**Finding the uniaxial strain along z that gives BAs (zinc blende) the wanted volume per atom**

To find the uniaxial strain along z that brings the volume per atom of BAs (zinc blende) to 13.49 Å³, within a tolerance of 0.02 Å³, a sequence of r2SCAN calculations was run with the unnamed plane-wave code. Only the settings -3, -2.5, -2, -1.5, -1, -0.5 and 0 % are accessible to the calculations, which restricts the comparison to these points.

At 0 %, the initial calculation yields 13.69 Å³. The result so far was too high, and since stretching a crystal usually gives it more volume, the next run used -1.5 %, which gave 13.48 Å³. This value is within the tolerance of the target, so no further runs were needed, and the search was complete after two runs. Interpolated between the runs, the setting for a value of precisely 13.49 Å³ is about -1.429 %.